## Selection from crystals of space group I4/mmm on the basis of minimum direct gap

This memo sets out a search among 13 crystals of space group I4/mmm for a minimum direct gap of 3.9 eV within 0.1 eV, calculating one candidate at a time with r2SCAN in VASP 6.6.1. The mean nearest-neighbour distance of each candidate is known from earlier calculations and is listed below.

```
candidate      mean nearest-neighbour distance (Å)
Rb2HgF4                                      2.391
Mg4CBr4                                      2.575
Sr2SiO4                                      2.031
Sr4As2O                                      2.743
Sc2SO2                                       2.262
Ta2O5                                        1.910
AlIn4N5                                      2.185
Ba2SrHf4PbO12                                2.233
Na2La2Si3O10                                 1.891
Ca4CI4                                       2.946
BaMg2As2                                     2.851
Ag5Br4F                                      2.592
Ba2GaInO4F2                                  2.175
```

Earlier results for crystals of space group I4/mmm show that those with a larger mean nearest-neighbour distance mostly have a smaller minimum direct gap. This guides the choice of candidates.

We began with Ag5Br4F, which gives 1.5 eV.

The value falls short of the target. We therefore moved to Sr2SiO4, whose mean nearest-neighbour distance is smaller at 2.031 Å, and obtained 5.1 eV.

The straight line through the two latest results meets the target at a mean nearest-neighbour distance of about 2.218 Å. Among the remaining crystals Ba2SrHf4PbO12, with 2.233 Å, is closest, and its result is 4.4 eV.

The last two results, joined by a straight line, point to a mean nearest-neighbour distance of about 2.377 Å. Rb2HgF4, with 2.391 Å, is the closest remaining candidate and gives 3.9 eV.

This is the crystal sought, and the search ends after four runs.